This search asks which biaxial strain in the (001) plane gives ZrHfO4 (P-4m2) a minimum direct gap of 4.44 eV, to within 0.01 eV. Each step is a PBE calculation in CP2K. We can compute the crystal only at -3, -2, -1 and 0 %.

The first run, at -1 %, gives 4.51 eV.

This exceeds the target. A second setting, 0 %, tells us more: it gives 4.44 eV.

The value falls inside the tolerance around the target, which ends the search after two runs.